Out of 12 crystals of space group Cmcm that contain phosphorus, we want one whose formation energy comes to −0.989 eV/atom, with a tolerance of 0.080 eV/atom. The formation energy is computed with PBE+U in VASP 6.6.1, one candidate after another. We start from the volume per atom of each candidate, which earlier calculations provide. The table shows the values.

| candidate | volume per atom (Å³) |
|---|---|
| Ni2BiPO6 | 12.4 |
| EuFe2Ni3P3 | 13.4 |
| CoAuPO4 | 11.8 |
| EuCo3Ni2P3 | 13.3 |
| LiVPO4 | 10.5 |
| CrCd2PO6 | 15.3 |
| Mn2SbPO6 | 13.8 |
| GaNi2PO6 | 12.4 |
| GdAg3P3 | 21.2 |
| EuNi5P3 | 13.5 |
| Eu2LuNi2P3 | 19.1 |
| VPO4 | 11.3 |

Within crystals of space group Cmcm that contain phosphorus, earlier results link the two properties. Crystals with a larger volume per atom mostly have a higher formation energy, and we pick the next candidate with this in mind.

We start with VPO4, which gives −2.709 eV/atom. Since the result is too low, the next candidate should have a larger volume per atom. We take CrCd2PO6 (15.3 Å³) and get −1.990 eV/atom. From a straight line through the last two results, the target should sit at a volume per atom of about 20.9 Å³. GdAg3P3, with 21.2 Å³, is the nearest remaining candidate and gives −0.182 eV/atom. Fitting a straight line to the last two results gives a volume per atom of about 18.6 Å³. The best match left is Eu2LuNi2P3 (19.1 Å³), which comes out at −0.969 eV/atom. Its value is close enough to −0.989 eV/atom, which makes it the crystal we wanted. The search took four runs.